One candidate at a time, the Debye temperature of 11 crystals of three elements is calculated with PBEsol in VASP 6.6.1 until one comes to 555.4 K, within 10.0 K. From earlier calculations, the mean nearest-neighbour distance values are as follows.

| candidate | mean nearest-neighbour distance (Å) |
|---|---|
| KNaCl2 (P4/mmm) | 2.9886 |
| Ga2AsP (I-42d) | 2.3812 |
| Sc2SbP (P4/mmm) | 2.7769 |
| PdAsSe (P2_13) | 2.4731 |
| Li3AgCl4 (Pm-3m) | 2.6215 |
| NbGaO4 (P2/c) | 1.9199 |
| MgHg2Te3 (I-4m2) | 2.8032 |
| ScGaNi2 (Heusler) | 2.5819 |
| Nb2BAs (P6_3/mmc) | 2.3672 |
| Sc2AlCo (P4/mmm) | 2.7464 |
| Sc4InN5 (C2/m) | 2.2117 |

The choice follows a trend seen in earlier results for crystals of three elements: where the mean nearest-neighbour distance is larger, the Debye temperature is mostly lower.

1. Starting with PdAsSe gives a Debye temperature of 291.9 K.
2. Too low. The next choice is Sc4InN5, whose mean nearest-neighbour distance is smaller at 2.2117 Å. It yields 753.9 K.
3. A straight line through the last two results puts the target at a mean nearest-neighbour distance of about 2.3240 Å. Of the remaining candidates, Nb2BAs comes nearest, with 2.3672 Å. It gives 558.0 K.

This is the crystal sought, and the search ends.